A target mean nearest-neighbour distance among crystals that contain yttrium

This search asks which of 9 crystals that contain yttrium has a mean nearest-neighbour distance of 1.7543 Å, within 0.0300 Å. We calculate the mean nearest-neighbour distance with SevenNet-0 in SevenNet 0.13.0, one candidate at a time. Each candidate comes with a known mean atomic mass, listed below.

| candidate | structure | mean atomic mass (u) |
|---|---|---|
| Y2Si2O7 | P2_1/m | 31.45 |
| Y2Sc3InN6 | Cm | 42.63 |
| Ba2YCu3O7 | Pmmm | 51.25 |
| Y2TaNbO8 | P2 | 48.30 |
| Y4ZnN4O | P-43m | 49.30 |
| Y2Sc4AlIn3N10 | C2 | 43.46 |
| YMgTl | P-62m | 105.86 |
| Y3ZnTlP4 | P-43m | 73.37 |
| LaYTi2Se6 | Fm-3m | 79.74 |

The search draws on a trend from earlier results: crystals that contain yttrium with a higher mean atomic mass mostly have a larger mean nearest-neighbour distance.

The first candidate is Ba2YCu3O7, with a mean nearest-neighbour distance of 2.0986 Å. The result exceeds the target. We pick Y2Si2O7, with a lower mean atomic mass of 31.45 u, and obtain 1.7412 Å. With this result inside the tolerance, the search is complete.